The task is to find the strain along [001] under uniaxial stress at which ZnSiO3 (Ibam) has a minimum direct gap of 3.523 eV. A result within 0.005 eV counts. We use PBE in GPAW 26.7.0 with local orbitals. The available settings are -1.2, 0, +1.2 and +2.4 %. No values in between can be computed here.

Our starting point is +1.2 %. There the value is 3.486 eV.

That is too low. One run does not tell us which way to go. So we make a second run, at −1.2 %. It gives 3.548 eV.

A linear estimate from the last two runs puts the target near −0.2 %. We take the closest setting we have, 0 %. The result is 3.521 eV.

The result lies within the tolerance. The search is over after three runs.